This section determines the pressure required for Ru (hcp) to reach a c-axis Drude plasma energy of 9.68 eV within 0.02 eV. All runs were performed in the unnamed code at the PBEsol level. The runs are restricted to the settings 0, 4, 8, 12 and 16 GPa.

An initial calculation at 0 GPa resulted in 9.60 eV. The first run was made at the extreme end of the available settings, and its result was too low. Only settings on one side therefore remain, and 8 GPa was taken next. It gave 9.79 eV. From a straight line through the last two points, the target is expected at approximately 3.4 GPa, so the nearest available setting, 4 GPa, was used next, giving 9.69 eV. This lies within the tolerance, and the search was completed.

All runs described above are listed in the following table in the order in which they were carried out.

```
pressure (GPa)  c-axis Drude plasma energy (eV)
0                                          9.60
8                                          9.79
4                                          9.69
```